### A crystal with a given density among crystals of space group Pnc2 that contain oxygen

The task is to find, among 13 crystals of space group Pnc2 that contain oxygen, a crystal whose density is 6.37 g/cm³ within 0.20 g/cm³. Each candidate is calculated in turn with PBEsol, using VASP 6.6.1. The table below lists the mean atomic mass of every candidate, known beforehand.

| candidate | mean atomic mass (u) |
|---|---|
| HfWO4 | 71.1 |
| TiWO4 | 49.3 |
| TiNbO4 | 34.1 |
| LuTaO4 | 70.0 |
| TiGeO4 | 30.7 |
| ScTaO4 | 48.3 |
| VWO4 | 49.8 |
| Ti2TaNbO8 | 41.5 |
| WMoO4 | 57.3 |
| SnSiO4 | 35.1 |
| ZrHfO4 | 55.6 |
| SiGeO4 | 27.5 |
| Y2TaNbO8 | 48.3 |

Guide for the search: in earlier results for crystals of space group Pnc2 that contain oxygen, a higher mean atomic mass mostly came with a higher density.

1. For the first candidate, SnSiO4, the result is 5.95 g/cm³.
2. Below the target: the next choice is Ti2TaNbO8, with a higher mean atomic mass of 41.5 u, giving 6.34 g/cm³.

With 6.34 g/cm³, Ti2TaNbO8 meets the target after two runs.